### Finding the biaxial strain in the (0001) plane that gives MnBi2Te2Se2 (R3m) the desired density

The search described below seeks the biaxial strain in the (0001) plane at which MnBi2Te2Se2 (R3m) has a density of 7.422 g/cm³, within 0.010 g/cm³, with every run done with PBE+D3(BJ) in VASP. Runs are available at -1, 0, +1 and +2 % and at no other settings, which means the setting in question can only be one of these.

The initial run is made at +1 % and gives 7.480 g/cm³. It is known that stretching a crystal usually lowers its density. With the current value too high, this pointed the search toward +2 %, and the run there gave 7.416 g/cm³. Since the value is within the tolerance, the search ends at this run, having used two runs in total.